Finding the pressure that gives TiCu3O4 (P2/m) a chosen volume per atom

For TiCu3O4 (P2/m) we are looking for the pressure that gives a volume per atom of 11.053 Å³, with a tolerance of 0.030 Å³. The calculations use PBEsol in VASP 6.6.1. The list of possible settings is short: 0, 1.5, 3 and 4.5 GPa. Nothing outside that list can be run.

First we try 4.5 GPa. The result is 10.861 Å³.

The value so far is too low. We know that pressure lowers the volume per atom, so the next setting should be on the side this points to. That is 3 GPa, and it gives 11.001 Å³.

We keep going in the same direction, to 1.5 GPa, since the last step didn't reach the target. The result is 11.145 Å³.

The settings 1.5 GPa and 3 GPa are next to each other, and the target of 11.053 Å³ falls between their results. Neither is close enough. The better of the two is 3 GPa, giving 11.001 Å³. If we join the two results with a straight line, it reaches the target at about 2.5 GPa.